**Determination of the thickness of a film with (11-20) faces that gives NbN (WC type) the required density of states near the Fermi level**

The question addressed here is which thickness of a film with (11-20) faces gives NbN (WC type) a density of states near the Fermi level of 0.53 states/eV per atom, with a tolerance of 0.01 states/eV per atom. The answer is obtained from PBEsol calculations in SIESTA 5.4.2. The crystal structures used in these calculations had previously been relaxed with LDA. The set of admissible settings is restricted to 5.8, 8.8, 11.7 and 14.6 Å.

The first run, at 5.8 Å, gives 0.57 states/eV per atom.
At the extreme setting used first, the computed value is too high. The remaining settings lie on a single side, and 8.8 Å is taken next. It gives 0.53 states/eV per atom.
As this lies within the tolerance, the search terminates here.